## The change in volume per atom of ScAlN2 (P3m1) as a function of pressure: work so far

We want to find the pressure at which the change in volume per atom of ScAlN2 (P3m1) comes to -6.91 %, to within 0.50 %, using PBE calculations in VASP. We can run the calculation at 4, 8, 12 and 16 GPa, but not at settings between these values.

The first run, at 16 GPa, gives -12.34 %. The first run already used the setting at the end of the range, and its value came out too low. Only settings on one side remain, so the next run used 8 GPa, which gave -4.63 %.

The last two runs define a straight line that crosses the target at about 10.4 GPa. At 12 GPa, the closest setting we can use, the result is -6.71 %. That meets the target of -6.91 % within the tolerance, which ends the search after three runs.